**Locating a given density among crystals of two elements**

Among 16 crystals of two elements, a crystal with a density of 10.008 g/cm³, to within 0.400 g/cm³, was sought. Candidates were calculated one after another with LDA, using Quantum ESPRESSO. The candidates are listed below together with their mean atomic mass, which was known in advance.

```
candidate          mean atomic mass (u)
NbMo (I4_1/amd)                   94.43
CdAg (CsCl type)                 110.14
Nb2W (I4/mmm)                    123.22
Pt3Ir (P4/mmm)                   194.37
OsO2 (rutile)                     74.08
TaC (WC type)                     96.48
TaC (P6_3/mmc)                    96.48
BN (rock salt)                    12.41
Nb3Mo (Fm-3m)                     93.67
ScN (P6_3/mmc)                    29.48
TiAl2 (Cmmm)                      33.94
ZrS (wurtzite)                    61.64
SrO (zinc blende)                 51.81
AlRu (R-3m)                       64.03
BeO (wurtzite)                    12.51
PdS2 (Pa-3)                       56.85
```

Earlier results for crystals of two elements showed that those with a higher mean atomic mass mostly had a higher density, and this guided the choice of candidates.

Starting with Nb3Mo, the calculation gave 9.420 g/cm³. As the value fell short of the target, the next candidate was TaC (WC type), whose mean atomic mass was higher at 96.48 u. The result was 14.428 g/cm³. The value lay above the target, so the search moved to a lower mean atomic mass. For NbMo, with 94.43 u, the calculation gave 9.822 g/cm³. The value agreed with the target of 10.008 g/cm³, so this crystal was taken as the one sought.